Strain along [0001] under uniaxial stress needed to reach a target density in MgSnN2 (R3m)

Using SevenNet-0+D3(BJ) in SevenNet, we determine at which strain along [0001] under uniaxial stress the density of MgSnN2 (R3m) comes to 4.929 g/cm³, within 0.005 g/cm³. Calculations are available only at the following settings: 0, +1, +2 and +3 %.

The first run, at 0 %, gives 5.025 g/cm³. Because stretching a crystal usually lowers its density, a result that is too high tells us which side to search on. The next run uses +2 % and gives 4.964 g/cm³. From the last two runs, a linear estimate places the target at roughly +3.1 %. The next run is at +3 %, the closest available setting, and yields 4.932 g/cm³. That result is close enough to the target of 4.929 g/cm³, and no further runs are needed.